We determine, with PBE+D3(BJ)+U in VASP, the thickness of a film with (110) faces at which ZnO (zinc blende) attains a band gap of 1.831 eV to within 0.020 eV. The calculations use structures previously relaxed with PBE. The accessible settings are restricted to 4.9, 6.5, 8.2 and 9.8 Å.

The first run, at 4.9 Å, gives 1.911 eV. An end setting was tried first, and its result exceeded the target. Settings on one side are left, so 6.5 Å is run next, yielding 1.830 eV. This is within tolerance, and the search ends.